Among 10 crystals that contain arsenic, the one with a minimum direct gap of 0.49 eV, within 0.05 eV, was sought. The minimum direct gap was calculated for one candidate at a time with revPBE in GPAW. Before the present calculations, all structures had been relaxed using r2SCAN.

The following table gives the known mean atomic mass of every candidate.

| candidate | structure | mean atomic mass (u) |
|---|---|---|
| GaAlAs2 | R3m | 62 |
| K4ZnAsP | R3m | 47 |
| AlIn2As3 | Imm2 | 80 |
| Ga5SbAs3P | Cm | 73 |
| Al4AsP3 | Cm | 34 |
| Al5SbAs3P | Cm | 51 |
| Al3As2P | I-4m2 | 44 |
| Tl3AsSe3 | R3m | 132 |
| Lu3AsSe3 | R3m | 120 |
| AlGaIn2As4 | Cm | 78 |

Earlier results for crystals that contain arsenic show that those with a higher mean atomic mass mostly have a smaller minimum direct gap. This relation was used to guide the choice of candidates.

The search was begun with K4ZnAsP, for which 1.10 eV was obtained.

Too high a result led to the choice of a crystal with a higher mean atomic mass, namely AlIn2As3 (80 u), which yielded 0.43 eV.

By a linear estimate from the two latest results, the target corresponds to a mean atomic mass of about 77 u. The closest remaining candidate, AlGaIn2As4 at 78 u, yielded 0.35 eV.

The calculation for AlGaIn2As4 contradicted the rule of thumb by moving away from the target. Other factors besides the mean atomic mass are therefore involved, and the search was continued. A crystal with a lower mean atomic mass was needed after this low value, and Ga5SbAs3P, at 73 u, was calculated, giving 0.47 eV.

The result matches the target of 0.49 eV, and the search among the crystals was ended.